At which biaxial strain in the (001) plane does LiF (rock salt) have a minimum direct gap of 8.893 eV, to within 0.008 eV? We address this with PBE calculations in FLEUR. Runs were possible only at the settings -0.5, 0, +0.5 and +1 %.

The starting point is 0 %. It gives 8.852 eV. This undershoots the target. To learn which way to move, we try +0.5 %. The result is 8.795 eV. A linear estimate from the last two points puts the target near -0.36 %. We run at -0.5 %, the closest setting available. The result is 8.888 eV. The tolerance is met, and the search stops after three runs.